Among 14 crystals that contain tin, we want one with a minimum direct gap of 2.33 eV, accepting a deviation of up to 0.10 eV. The candidates are run one by one with PBE in CP2K.

Earlier calculations already give the volume per atom for every candidate. These values are collected here.

```
candidate	structure	volume per atom (Å³)
SnSiO4	Imm2	21.5
CaSnF6	R-3	19.1
Si4Ge3Sn	R3m	23.6
TiSnPb2O6	Fm-3m	13.5
GeSnCO	R3m	15.4
SnPbTe2	Pmm2	34.9
HfSnO3	cubic perovskite	14.0
Sn2TeS	Pm	31.2
ZnSn5O6	Cm	19.5
Ca3Ti2SnO9	Amm2	15.5
Ti2SnPb3O9	Pmm2	14.8
Sr2HfSnO6	C2/m	13.8
CaHf2SnO6	Amm2	13.8
Cs2SnI3Br3	Fmm2	44.9
```

For crystals that contain tin, previous results suggest that the volume per atom and the minimum direct gap tend to move in opposite directions: a larger volume per atom mostly means a smaller minimum direct gap. The search makes use of this.

The first candidate is ZnSn5O6, and its minimum direct gap comes out as 1.79 eV. This falls short of the target. A candidate with a smaller volume per atom is needed, and GeSnCO, with a volume per atom of 15.4 Å³, gives 1.49 eV. This is a step away from the target. GeSnCO does not follow the rule of thumb, so the volume per atom cannot be the whole story. Since the value is too low, we picked TiSnPb2O6, which has a smaller volume per atom of 13.5 Å³. The result is 2.31 eV. This is within the tolerance, so this crystal is the one sought.